Finding a crystal with a given maximum zone-centre phonon frequency without LO shift among crystals that contain magnesium

The task: among 12 crystals that contain magnesium, find one with a maximum zone-centre phonon frequency without LO shift of 201.91 cm⁻¹, give or take 7.00 cm⁻¹. Each candidate is calculated separately with PET-MAD-S 1.6+D3(BJ), using UPET 0.3.1.

For each candidate, the mean nearest-neighbour distance is known from earlier calculations and is shown in the table.

```json
[
  {"candidate": "Rb2MgZnF6 (P4/mmm)", "mean nearest-neighbour distance (Å)": 2.1917},
  {"candidate": "MgIBr (P3m1)", "mean nearest-neighbour distance (Å)": 2.7706},
  {"candidate": "MgSbSe3 (R-3)", "mean nearest-neighbour distance (Å)": 2.5465},
  {"candidate": "Mg3HgSe2S2 (Pmm2)", "mean nearest-neighbour distance (Å)": 2.4949},
  {"candidate": "Li2MgCdF6 (P4/mmm)", "mean nearest-neighbour distance (Å)": 2.1207},
  {"candidate": "MgPbSe2 (P3m1)", "mean nearest-neighbour distance (Å)": 2.6613},
  {"candidate": "Mg3Te2Se (I-4m2)", "mean nearest-neighbour distance (Å)": 2.6835},
  {"candidate": "Mg3Cd5Te8 (Amm2)", "mean nearest-neighbour distance (Å)": 2.7918},
  {"candidate": "Mg4SiGe (P4/mmm)", "mean nearest-neighbour distance (Å)": 2.7280},
  {"candidate": "MgCd4Te3Se2 (R3m)", "mean nearest-neighbour distance (Å)": 2.6941},
  {"candidate": "MgScTe2I (I-4m2)", "mean nearest-neighbour distance (Å)": 2.8304},
  {"candidate": "Mg2AgSb (Heusler)", "mean nearest-neighbour distance (Å)": 2.9819}
]
```

For crystals that contain magnesium, earlier results show the mean nearest-neighbour distance and the maximum zone-centre phonon frequency without LO shift mostly moving in opposite directions, so a larger mean nearest-neighbour distance suggests a lower maximum zone-centre phonon frequency without LO shift. That guides our choice. As a first try we take Li2MgCdF6. The calculated maximum zone-centre phonon frequency without LO shift is 645.83 cm⁻¹. That's above the target. Next is Mg2AgSb, whose mean nearest-neighbour distance is larger at 2.9819 Å, and it gives 206.78 cm⁻¹. This crystal meets the target, and we have found it after two runs.